# Finding the strain along [0001] under uniaxial stress that gives LiTaO3 (R3c) a wanted volume per atom

I ask at which strain along [0001] under uniaxial stress the volume per atom of LiTaO3 (R3c) reaches 10.537 Å³, within 0.007 Å³, and answer it with PBEsol calculations in the unnamed code. The available settings are limited to -1.6, -0.8, 0, +0.8 and +1.6 %. No other settings can be run.

A first calculation at 0 % yields 10.502 Å³. The value so far is too low. Since stretching a crystal usually gives it more volume, I move to +1.6 %, which gives 10.572 Å³. The linear estimate through the last two points is +0.80 %. Taking the nearest available setting, +0.8 %, I obtain 10.537 Å³. This meets the target of 10.537 Å³ within the tolerance, so no further run is needed.